**Locating a crystal with a given bulk modulus among crystals of three elements**

Here the search runs over 11 crystals of three elements, seeking a bulk modulus of 35 GPa within 8 GPa. We compute one candidate at a time, with SevenNet-0 in SevenNet.

For reference, the table below lists the volume per atom of every candidate, taken from earlier calculations.

```
candidate,volume per atom (Å³)
TiMoN2 (R-3m),9.6
CoCu5S8 (R-3m),16.4
Mn3Ni2Pt3 (P4mm),13.5
Ta3Nb2C5 (C2/m),11.3
Sc2GeTe4 (Cccm),29.8
FeAsI (Pmn2_1),19.4
TiMnO3 (R-3),11.2
NbV5Ni2 (P-4m2),13.5
Co3Ni3Pd (R3m),11.8
Ta2Si3Ge (Amm2),15.5
Al5Ni4Cu (C2/m),13.3
```

The choice is guided by what earlier results show for crystals of three elements, namely that a larger volume per atom mostly comes with a lower bulk modulus. We calculate TiMoN2 first and obtain 433 GPa. That is too high, so next we take a crystal with a larger volume per atom: Sc2GeTe4, whose volume per atom is 29.8 Å³. It gives 39 GPa. So this crystal is the answer, matching 35 GPa closely enough.